This section follows a search for the biaxial strain in the (111) plane that gives Al4AsP3 (P-43m) a maximum zone-centre phonon frequency without LO shift of 372.2 cm⁻¹, within 0.9 cm⁻¹, the maximum zone-centre phonon frequency without LO shift being calculated with GFN1-xTB in tblite. The search is confined to the settings -0.75, 0, +0.75 and +1.5 %, since these are the only ones at which a run can be made.

Starting at 0 %, one obtains 379.9 cm⁻¹. The value is above the target, and a single run leaves open which way to go. A further run is therefore made at -0.75 %, with the result 389.4 cm⁻¹.

The last two runs, joined by a straight line, suggest that the target is reached at about +0.61 %. We therefore take +0.75 %, the nearest setting, and obtain 376.1 cm⁻¹. Taking the last two results as lying on a straight line gives an estimate of about +1.19 % for the target. The closest setting available is +1.5 %, where the calculation gives 372.4 cm⁻¹. This lies within the tolerance, and the search ends here.